This section locates, by PET-OMat-S+D3(BJ) calculations in UPET, the biaxial strain in the (0001) plane for which the volume per atom of SnS2 (CdI2 type) equals 22.74 Å³ within 0.01 Å³. Calculations are available only at -1, -0.5, 0, +0.5 and +1 %.

A first run at 0 % returns 22.61 Å³.

The value so far is too low. Since stretching a crystal usually gives it more volume, the next run used +1 %, which gave 22.74 Å³. This value falls within the tolerance, and no further runs are needed.